# Matching a required surface energy within a set of films with (111) faces

Here is a search problem. Which of these 8 films with (111) faces has a surface energy of 0.609 J/m² to within 0.030 J/m²? We answer it with UPET at the PET-MAD-S 1.6+D3(BJ) level, one candidate after another.

For each candidate, the mean nearest-neighbour distance is known from earlier calculations and is shown in the table.

```
candidate,crystal structure,film,mean nearest-neighbour distance (Å)
Ag2O(111),Pn-3m,5.4 Å,2.06
Li2S(111),antifluorite,6.6 Å,2.41
Cs2SnI6(111),Fm-3m,13.3 Å,3.12
Cs2SnBr6(111),Fm-3m,6.2 Å,2.87
Li2Te(111),antifluorite,3.7 Å,2.72
Mg2Ge(111),antifluorite,7.4 Å,2.71
CaCl2(111),fluorite,7.6 Å,2.89
SrF2(111),fluorite,10.0 Å,2.48
```

To choose the next candidate, we use a trend from earlier results for films with (111) faces: where the mean nearest-neighbour distance is larger, the surface energy is mostly lower.

1. We start with SrF2(111), which gives 0.547 J/m².
2. This is too low, so a crystal with a smaller mean nearest-neighbour distance is chosen next: Li2S(111), with a mean nearest-neighbour distance of 2.41 Å. It gives 0.589 J/m².

The result is close enough, so the search can stop here with this crystal.